The aim is to find, among 8 sheets that contain tellurium, one whose ionisation energy equals 5.00 eV within 0.02 eV. Candidates are calculated one at a time with vdW-DF-C09, using SIESTA 5.4.2.

For each candidate, the band gap from earlier calculations is given below.

```
candidate	form	band gap (eV)
SnBi2Te4	single layer	0.874
GeTe	single layer	0.793
SrBi2Te4	single layer	1.278
BiSbTe3	2 layers	0.497
PbBi2Te4	single layer	1.128
GeBi2Te4	2 layers	0.638
MoTe2	single layer	1.125
Bi2Te3	2 layers	0.571
```

For sheets that contain tellurium, earlier results indicate that the ionisation energy is mostly higher where the band gap is larger. This trend guides the search.

We start with PbBi2Te4, which gives 5.44 eV. The value is too high. We therefore turn to GeTe, whose band gap is smaller at 0.793 eV, and obtain 4.25 eV. To raise the result, we select MoTe2, with a larger band gap of 1.125 eV. Its value is 5.00 eV. This crystal is therefore the one sought, found after three runs.